I looked for the share of Br replaced by Cl that brings the formation energy of CsRbSnBr6 (F-43m) to −1.325 eV/atom, within 0.010 eV/atom, using PBE in VASP and trying one setting after another. Bear in mind that the calculations can be set up at 0, 33.3, 66.7, 83.3 and 100 % and at no other settings.

The first run, at 66.7 %, gave −1.463 eV/atom. Since the result was too low and one point alone gives no direction, I added a run at 100 %, which came out at −1.534 eV/atom. On a straight line through the previous two points the target falls at about 2 %. Taking the nearest setting, 0 %, gave −1.329 eV/atom. Since this lies within the tolerance, the search was complete after three runs.